Among 12 crystals that contain arsenic, one with a mean nearest-neighbour distance of 2.5512 Å, within 0.0300 Å, was sought. Each candidate was calculated in turn with MACE-MPA-0 in MACE 0.3.16. The following table lists the mean atomic mass of each candidate, which was known before any calculation.

```
candidate    structure  mean atomic mass (u)
Ga3SbAsP            Cm                    73
Al5GaAs6          Pmm2                    55
Al4SbAsP2          R3m                    46
Ta3Nb3As2P4         Cm                    91
CaZrAs2           R-3m                    70
Li2Fe2AsP         P4mm                    39
Al4AsN3          P-43m                    28
LaAs2             Cmce                    96
AlGa2SbAs2          Pm                    73
B2AsP            P-4m2                    32
BSbAsP             R3m                    60
Nb2Cd3As4        P-43m                    91
```

For crystals that contain arsenic, earlier results indicated that the mean nearest-neighbour distance is mostly larger where the mean atomic mass is higher. This was used to pick candidates.

1. First, AlGa2SbAs2 was calculated, giving 2.5106 Å.
2. To raise the value, a higher mean atomic mass was needed. Ta3Nb3As2P4, with a mean atomic mass of 91 u, came next and gave 2.5302 Å.

This crystal met the target of 2.5512 Å and was therefore the one sought.